### Matching a wanted formation energy among crystals of space group Amm2

The question is which of 15 crystals of space group Amm2 reaches a formation energy of -0.7433 eV/atom, within 0.1000 eV/atom. We answer it by calculating one candidate after the other with PBE in GPAW. Before any calculation, we already know the mean atomic mass of each candidate, as listed below.

```
candidate      mean atomic mass (u)
Mn3Cu3Sn2                     74.11
Sr2ZrTiO6                     41.03
W2SiGe3                      102.28
Ca2TiSnO6                     34.27
Y2GaSn2Sb                    101.12
MgZn2CdO4                     41.43
Mg3Cd5Te8                    103.49
ZrHfRe2Si2                   116.38
KLaZr2O6                      45.64
Si2GeSnO8                     31.29
ScInN2                        46.95
ZrGeO3                        42.37
Hg2TeSe                      151.94
Ga4AsP3                       55.84
BaCaTi4Pb2O12                 48.76
```

Among crystals of space group Amm2, a higher mean atomic mass has mostly gone together with a higher formation energy in earlier results, and this guides our choice. Our first candidate, Sr2ZrTiO6, has a formation energy of -3.1781 eV/atom. Too low, then, and so the next candidate should have a higher mean atomic mass. We take ZrHfRe2Si2 (116.38 u) and find -0.7637 eV/atom. This value is within the tolerance, so this crystal is the one we wanted.